This search looks for the share of Se replaced by Te at which the band gap of WMoSe4 (single layer) equals 1.29 eV, with a tolerance of 0.02 eV. The calculations are done with PBEsol in VASP 6.6.1. Only the settings 0, 25, 50, 75 and 100 % can be computed.

Starting at 25 %, the calculation returns 1.36 eV. The value is above the target, but the direction of change is not yet known. At 50 %, a second run gives 1.32 eV.

A linear estimate from the last two results puts the target near 69 %. The closest setting available, 75 %, gives 1.28 eV. This meets the tolerance. The search is complete.

The table gives every run in order of execution.

| share replaced (%) | band gap (eV) |
|---|---|
| 25 | 1.36 |
| 50 | 1.32 |
| 75 | 1.28 |